### What biaxial strain in the (001) plane gives SiC3 (P-4m2) the volume per atom we want?

The question here is which biaxial strain in the (001) plane brings the volume per atom of SiC3 (P-4m2) to 8.195 Å³, within 0.030 Å³. We answer it with PBEsol calculations in VASP. The possible settings are -2, -1, 0, +1 and +2 %. Runs at other values are not an option.

The first run, at 0 %, gives 7.947 Å³. With the current value too low, we can use a simple physical fact. Stretching a crystal usually gives it more volume. Following this, the search moves to +2 % and obtains 8.197 Å³. With this result inside the tolerance, the search is complete after two runs.